## Finding the right surface energy among films that contain selenium

We looked among 11 films that contain selenium for one whose surface energy came to 0.30 J/m², within 0.01 J/m², calculating one candidate after another with PBE in GPAW.

Below are the candidates together with their mean nearest-neighbour distance, as found in earlier calculations.

```
candidate	crystal structure	film	mean nearest-neighbour distance (Å)
TaVSe4(010)	Cmmm	8.9 Å	2.48
ZnGeSeC(11-20)	R3m	5.3 Å	2.00
Zn3Te2Se(11-20)	P3m1	8.5 Å	2.53
SnPbTeSe(11-20)	R3m	6.7 Å	2.81
GaCuSeS(11-20)	P3m1	5.9 Å	2.34
Hg2SeS(10-10)	P6_3mc	7.5 Å	2.54
Ge2SnTe2Se(010)	Cm	8.5 Å	2.74
TlSe(10-10)	P6_3/mmc	13.5 Å	2.90
TaNbSe8(100)	P422	12.0 Å	2.60
ZnCdSeS(11-20)	P3m1	6.1 Å	2.41
Ga2SeS2(100)	Imm2	7.5 Å	2.28
```

This rule held for films that contain selenium in earlier results: those with a larger mean nearest-neighbour distance mostly had a lower surface energy. It shaped the order of the search.

First came ZnGeSeC(11-20), and its surface energy turned out to be 0.43 J/m². Since the value was above the target, Ga2SeS2(100) was tried next, with a larger mean nearest-neighbour distance of 2.28 Å. The result was 0.30 J/m². That was close enough to 0.30 J/m², so this crystal was the one the search had been looking for. It took two runs.